Among 9 crystals of space group Fd-3m, I wanted one with a band gap of 0.925 eV, to within 0.060 eV. The band gap was calculated with rSCAN in VASP for one candidate at a time.

Earlier calculations already give the volume per atom for all candidates. Here they are:

```
candidate,volume per atom (Å³)
Zr3ZnCu2,17.331
Sn3N4,13.139
TiS2,19.550
Hf3N4,13.051
Zr3N4,13.591
SnSe2,27.224
SnTe2,33.750
Sc2Si2O7,9.087
SnS2,23.565
```

Earlier results for crystals of space group Fd-3m show that those with a larger volume per atom mostly have a smaller band gap. I used this to guide the choice. I started with Zr3ZnCu2, which gives 0.000 eV. Below the target, so I went to a smaller volume per atom. Hf3N4 (13.051 Å³) gives 1.302 eV. By a straight line through the two latest results, the target lies near a volume per atom of 14.290 Å³. So next is Zr3N4, at 13.591 Å³: 0.950 eV. This crystal is the match, and the search is finished after three runs.